We look for the pressure that brings the mean nearest-neighbour distance of AgAsSe2 (R-3m) to 2.7351 Å. A deviation of 0.0010 Å is allowed. The method is r2SCAN, in the unnamed code. We can run the calculation at 0, 0.5, 1, 1.5 and 2 GPa only.

We begin at 1 GPa and get 2.7424 Å. The current value is too high. Physics tells us that pressure usually brings the atoms closer together. This points to 2 GPa, which gives 2.7320 Å. A straight line through the last two runs reaches the target at about 1.70 GPa. The nearest available setting is 1.5 GPa. It gives 2.7371 Å. The results for 1.5 GPa and 2 GPa bracket 2.7351 Å. Both miss the tolerance. We report 1.5 GPa as the closest, with 2.7371 Å. A straight line through the two results gives about 1.70 GPa for the target.

For reference, the table below shows each run in turn.

```
pressure (GPa)  mean nearest-neighbour distance (Å)
1                                            2.7424
2                                            2.7320
1.5                                          2.7371
```